Finding the biaxial strain in the (001) plane that gives SrZrSi2 (Amm2) a chosen Fermi velocity

My aim was to find the biaxial strain in the (001) plane for which the Fermi velocity of SrZrSi2 (Amm2) comes to 3.862 ×10⁵ m/s with an accuracy of 0.009 ×10⁵ m/s. I did this with PBEsol in ABINIT 10.8.3. I could only run the calculations at -0.5, 0, +0.5 and +1 %.

At 0 %, where I began, the value came out as 3.992 ×10⁵ m/s.

The value was above the target, but with only one run I did not know in which direction to change the setting. I therefore tried +1 % next and got 3.864 ×10⁵ m/s. That is close enough to the target of 3.862 ×10⁵ m/s, and the search ended after two runs.